### Adjusting strain along [001] under uniaxial stress to reach a chosen density in Fe3Ni3C2 (C2)

The question is at which strain along [001] under uniaxial stress the density of Fe3Ni3C2 (C2) comes to 7.98 g/cm³, within 0.01 g/cm³. The runs use PBEsol in Quantum ESPRESSO 7.5. The available settings are -4.5, -3, -1.5 and 0 %. No other setting can be run.

Run 1 is at 0 %. It gives 7.95 g/cm³.

Result so far: too low. From physics, stretching a crystal usually lowers its density. The search therefore continues with -3 %, which gives 8.02 g/cm³.

The last two runs define a straight line. It meets the target near -1.3 %. The closest setting is -1.5 %, which gives 7.98 g/cm³.

The target 7.98 g/cm³ is met within the tolerance. The search ends here.